Calculations with LDA, done in CP2K 2026.2, are used to find the biaxial strain in the (001) plane at which the density of MgPbBi2 (P4/mmm) comes to 9.62 g/cm³, within a tolerance of 0.02 g/cm³. For reference, the available settings are -2.4, -1.2, 0, +1.2 and +2.4 %, and no others.

Starting at +2.4 %, the calculation gives 9.54 g/cm³. It is known that stretching a crystal usually lowers its density. With the current value too low, the next setting to try is +1.2 %, which yields 9.61 g/cm³. This lies within the tolerance, so the search ends after two runs.